The task was to identify which of 10 crystals that contain germanium has an effective electron mass of 0.59 mₑ within 0.01 mₑ. The effective electron mass was computed successively for individual candidates with LDA in GPAW 26.7.0. The crystal structures had previously been relaxed with PBEsol.

Earlier calculations provide the band gap for all candidates, as summarised below.

\begin{tabular}{lr}
\hline
candidate & band gap (eV) \\
\hline
Ge2SnC3 (Cc) & 1.424 \\
Si3GeO8 (P2/m) & 3.804 \\
Si2GeSnO8 (P-1) & 2.433 \\
ZnGeN2 (R-3m) & 0.664 \\
HfSiGeSnO8 (Pm) & 1.914 \\
Si3GeO8 (C2) & 4.668 \\
BaGeO3 (R-3m) & 1.844 \\
SiGeSn2O8 (P3) & 2.659 \\
Mg2GeO4 (spinel) & 3.241 \\
GeC3O8 (C2) & 4.143 \\
\hline
\end{tabular}

The choice of candidates was guided by earlier results for crystals that contain germanium, in which a larger band gap mostly goes with a larger effective electron mass. The first candidate, ZnGeN2, gives an effective electron mass of 0.46 mₑ. Since the result is too low, Ge2SnC3, whose band gap is larger at 1.424 eV, was calculated next, giving 0.31 mₑ. The result for Ge2SnC3 runs counter to the rule of thumb, and the band gap therefore cannot be the only consideration. As the result falls short of the target, we turned to a crystal with a larger band gap, namely Mg2GeO4 (3.241 eV), which yields 0.33 mₑ. With the value below the target, the search moved to Si3GeO8 (C2), a crystal with a larger band gap (4.668 eV), which gives 0.59 mₑ. As this value matches the target within the tolerance, the search ends with this crystal, after four runs in total.